The question: at which biaxial strain in the (001) plane does the density of WSnO5 (Pmn2_1) reach 6.37 g/cm³, within 0.01 g/cm³? We answer it with PBE calculations in VASP. The setting is limited to a fixed set. It can take -3, -2, -1 and 0 %, and nothing in between.

First run: 0 %. Result: 6.26 g/cm³.

The current result is too low. We know that stretching a crystal usually lowers its density. So we move to -2 %. The result there is 6.37 g/cm³. This is within the tolerance. The search ends after two runs.